Which of 11 crystals with the half-Heusler structure has a lattice parameter a of 6.378 Å, within 0.040 Å? The lattice parameter a is calculated with r2SCAN in GPAW 26.7.0, one candidate at a time. Each candidate is listed below with its mean atomic mass, which is already known.

| candidate | mean atomic mass (u) |
|---|---|
| NaZnAs | 54 |
| YPtAs | 120 |
| HfNiSi | 88 |
| ScTlGe | 107 |
| InAuGe | 128 |
| ScNiBi | 104 |
| ScNiP | 45 |
| ScNiSb | 75 |
| ZrPtSi | 105 |
| ScNiAs | 60 |
| ScInGe | 77 |

The choice of candidates follows a trend seen in earlier results for crystals with the half-Heusler structure, where a higher mean atomic mass mostly goes with a larger lattice parameter a. The calculation for ScNiSb, chosen first, gives a lattice parameter a of 6.077 Å. Too low. Moving to a higher mean atomic mass, the next candidate is ScNiBi (104 u), with a result of 6.210 Å. With the result too low, the search turns to a higher mean atomic mass. YPtAs, with 120 u, gives 6.386 Å. This matches the target within the tolerance, so this crystal is the one sought.